Our goal is to find, among 9 crystals that contain aluminium, a crystal with a band gap of 5.1 eV, to within 0.2 eV. The band gap is calculated with HSE06@PBE in GPAW 26.7.0, one candidate at a time. The geometry of each crystal comes from an earlier relaxation with r2SCAN.

Here is the mean atomic mass of each candidate, known before the search starts.

| candidate | mean atomic mass (u) |
|---|---|
| AlBAs2 (I2_12_12_1) | 47 |
| YAlP2 (P3m1) | 44 |
| LaYAl2O6 (P-3m1) | 38 |
| AlGaInAs3 (P6_3mc) | 73 |
| AlGa2SbAs2 (Cm) | 73 |
| CaAl2C2 (P-3m1) | 24 |
| LaAlO3 (R-3c) | 43 |
| AlPO4 (C222_1) | 20 |
| AlPb2BiO6 (Fm-3m) | 75 |

Earlier results for crystals that contain aluminium show that those with a higher mean atomic mass mostly have a smaller band gap, and we use this to guide the choice.

We start with YAlP2, and its band gap comes out as 2.1 eV. With the value below the target, AlPO4 is tried next for its lower mean atomic mass of 20 u. The result is 7.5 eV. Too high. LaYAl2O6, whose mean atomic mass is 38 u, is higher in mean atomic mass and gives 5.2 eV. This is the crystal we were looking for, so the search ends here.